We look for the biaxial strain in the (001) plane that brings the in-plane stress of SiGe2Sn (C2/m) to -1.08 GPa, within 0.20 GPa, calculating each setting with PET-OMat-S in UPET 0.3.1. Only the settings -2, -1, +1 and +2 % are available, so the search is limited to these values.

Run one is at +1 %. It gives 1.06 GPa. So far the result is too high. We know that more stretching needs more tensile stress, so the next run uses -2 %. It gives -2.30 GPa. Following a straight line through the two latest results, the target should lie near -0.9 %. The run at -1 %, the nearest setting, gives -1.12 GPa. The value lies within the tolerance of the target, so no further runs are needed.

Below is the full list of runs, kept in the order in which they were done.

| strain (%) | in-plane stress (GPa) |
|---|---|
| 1 | 1.06 |
| -2 | -2.30 |
| -1 | -1.12 |